**Dependence of the minimum direct gap of Ti3GeO8 (Pm) on strain along [010] under uniaxial stress**

The question is at which strain along [010] under uniaxial stress the minimum direct gap of Ti3GeO8 (Pm) reaches 3.218 eV, within 0.020 eV. Calculations with PBEsol in VASP 6.6.1 answer it. Calculations are available only at -2, -1, 0, +1 and +2 %, so the answer must be chosen from these settings.

Starting at 0 % gives 3.070 eV.

The value is too low so far, and the direction of change is not yet known, so +2 % is tried next. The result is 2.906 eV.

From a linear estimate based on the last two runs, the target should lie near −1.8 %. The run at −2 %, the nearest available setting, gives 3.220 eV.

The result is within the tolerance, which ends the search after three runs.